Calculations with r2SCAN in VASP are run on 12 films that contain iodine, one after the other, until one has an electron affinity of 1.1 eV within 0.2 eV.

The mean nearest-neighbour distance of each candidate is known from earlier calculations:

```
candidate        crystal structure    film  mean nearest-neighbour distance (Å)
RbKIBr(110)                 P4/mmm  10.4 Å                                 3.46
KIO3(11-20)                    R3m  12.3 Å                                 2.00
Rb2ICl(110)                 P4/mmm   5.8 Å                                 3.39
Cd2PI(11-20)                  P3m1   8.7 Å                                 2.58
AuTeI(001)                  P2_1/c  10.7 Å                                 2.64
KMgNiIO6(11-20)               P312  10.4 Å                                 1.95
Cu2HgI4(101)                 I-42m   5.4 Å                                 2.55
NaI(110)                 rock salt  11.3 Å                                 3.14
BiSeI(010)                    Pnma   4.2 Å                                 2.74
Cs2PdI6(100)                I4/mmm  17.7 Å                                 2.98
NaIO4(001)                  I4_1/a  11.7 Å                                 1.89
Cs2ZrI6(111)                 Fm-3m  13.3 Å                                 3.14
```

Earlier data on films that contain iodine show a trend. A larger mean nearest-neighbour distance mostly comes with a smaller electron affinity. We start with Cs2ZrI6(111), which gives 3.7 eV. Too high. Next is RbKIBr(110), whose mean nearest-neighbour distance is larger at 3.46 Å. The result is 1.2 eV. That is within the tolerance, so this crystal is the one sought. The search took two runs.